Objective: a band gap of 2.162 eV ± 0.010 eV for Ba2ZnMoO6 (Fm-3m), reached by adjusting the pressure. Method: PBEsol, run in the unnamed code. The available settings are limited to 0, 4, 8, 12 and 16 GPa, and no runs are possible in between.

At 8 GPa, the first calculation yields 2.115 eV. The result lies below the target. A second run at 12 GPa is made to find the direction and yields 2.066 eV. By a linear estimate the target lies at about 4.2 GPa. The nearest setting, 4 GPa, is run next and gives 2.163 eV. This agrees with the target within tolerance, which ends the search.

Below is the complete list of runs, in the order in which they were performed.

```
pressure (GPa)  band gap (eV)
8                       2.115
12                      2.066
4                       2.163
```